**Finding a crystal with the right minimum direct gap among crystals that contain oxygen**

Our goal is to find, among 14 crystals that contain oxygen, a crystal with a minimum direct gap of 2.0 eV, to within 0.1 eV. The minimum direct gap is calculated with PBE in Quantum ESPRESSO 7.5, one candidate at a time. Here is the formation energy for each candidate, known from earlier calculations:

```
candidate,formation energy (eV/atom)
LaY2ScO6 (R3),-3.486
Li2TaVO6 (R-3),-2.438
Ba2SrZr3O9 (Pmm2),-3.245
Na7AgO4 (R-3m),-0.899
LiCdPO4 (I-4),-2.025
Na6IClO2 (P4/mmm),-1.372
NaLiTa2O6 (R32),-2.652
Sn2CO6 (C222),-1.004
Sc2Zn2O5 (P6_3/mmc),-2.510
Zn2P2O7 (C2/m),-1.939
SrLi2Nb2O7 (I4/mmm),-2.694
Zr3HfO8 (Immm),-3.420
Ti2SnO6 (C222),-2.440
YScTa2O8 (C2),-3.181
```

To choose the next candidate, we lean on earlier results for crystals that contain oxygen, which show that those with a higher formation energy mostly have a smaller minimum direct gap.

We start with NaLiTa2O6, and its minimum direct gap comes out as 3.1 eV.

Too high. Zn2P2O7, whose formation energy is -1.939 eV/atom, is higher in formation energy and gives 4.2 eV.

That went the wrong way: Zn2P2O7 took us away from the target. The formation energy is only a rough guide. Since the last result is too high, tried Na7AgO4 (a higher formation energy, -0.899 eV/atom) and got 1.0 eV.

From the last two results, a straight line says we need a formation energy of roughly -1.224 eV/atom. Among the remaining crystals, Na6IClO2 is nearest with -1.372 eV/atom. Its result is 2.0 eV.

That settles it: this is the crystal we were looking for, found after four runs.